## Which of the crystals with the half-Heusler structure has the wanted lattice parameter a?

Which of 9 crystals with the half-Heusler structure has a lattice parameter a of 6.224 Å, within 0.050 Å? To answer this, we calculate the lattice parameter a with LDA in VASP 6.6.1, one candidate at a time. The mean atomic mass is already known for every candidate and is listed in the table below.

```
candidate,mean atomic mass (u)
CaClF,31.51
LiMgN,15.08
YNiSb,89.79
MgCdGe,69.78
ErNiSb,115.90
ZrPtSi,104.80
LiCdN,44.45
CuSiC,34.55
CdHgSb,144.92
```

In earlier results for crystals with the half-Heusler structure, the mean atomic mass and the lattice parameter a have mostly risen together, so that a higher mean atomic mass usually means a larger lattice parameter a. We follow this pattern when choosing the next candidate.

First we calculate CdHgSb and obtain 6.771 Å.

This is above the target. A lower mean atomic mass should help. ZrPtSi has a mean atomic mass of 104.80 u, and its result is 6.046 Å.

Joining the last two results with a straight line points to a mean atomic mass near 114.65 u. The closest remaining candidate is ErNiSb, at 115.90 u, which yields 6.197 Å.

This crystal therefore meets the target, and the search stops after three runs.